Goal: a volume per atom of 16.84 Å³ (tolerance 0.02 Å³) for Zr2HfTiSi4 (Pm), by adjusting the strain along [001] under uniaxial stress. Method: PET-OMat-S in UPET 0.3.1. In this setup, runs are possible only at -2, -1, 0, +1 and +2 %.

Starting point: 0 %, result 16.94 Å³. At this point the result is too high. I know that stretching a crystal usually gives it more volume, so the next setting to try is -2 %. It gave 16.75 Å³. A straight line through the last two runs reaches the target at about -1.1 %. The nearest available setting is -1 %, which gave 16.84 Å³. The result lies within the tolerance of the target, so no further runs are needed.